To find which of 11 crystals of space group P-3m1 that contain sulfur has a maximum zone-centre phonon frequency without LO shift of 293.5 cm⁻¹ within 4.0 cm⁻¹, I calculated the candidates one by one with PBE+D3(BJ) in the unnamed code.

Each candidate's volume per atom was already available from earlier calculations. I list them here.

| candidate | volume per atom (Å³) |
|---|---|
| Y2SeS2 | 32.092 |
| GeSeS | 20.836 |
| HfSeS | 22.942 |
| WMoS4 | 17.372 |
| Ga2SeS | 23.019 |
| Nb2SnS6 | 19.732 |
| VSnS4 | 19.652 |
| In2SeS2 | 27.068 |
| Sn3Se2S4 | 23.547 |
| ZrPtSe2S2 | 20.988 |
| V2Se3S | 18.536 |

For crystals of space group P-3m1 that contain sulfur, earlier calculations show that the maximum zone-centre phonon frequency without LO shift mostly falls as the volume per atom rises: a larger volume per atom usually comes with a lower maximum zone-centre phonon frequency without LO shift. This guided my choice.

For the first candidate, VSnS4, the calculation gives 377.6 cm⁻¹. Because this is too high, I picked In2SeS2 next, with a larger volume per atom (27.068 Å³). The calculation yields 290.8 cm⁻¹. The search therefore ends here, with this crystal as the one sought.